For SiGe (R-3m), the minimum direct gap is to be brought to 0.720 eV, within 0.005 eV, by choosing the biaxial strain in the (11-20) plane. Calculations with PBE in GPAW at different settings settle the question. Here the available settings are -1.5, -1, -0.5 and 0 %, and results exist for no others.

At −0.5 %, the first run gives a value of 0.783 eV.

The value is above the target, but one run alone does not show the direction, so we try −1 % next and obtain 0.752 eV.

Drawing a straight line through the last two results, we expect the target near −1.52 %. We therefore run at −1.5 %, the closest available setting, and obtain 0.718 eV.

This is within the tolerance, so the search ends here after three runs.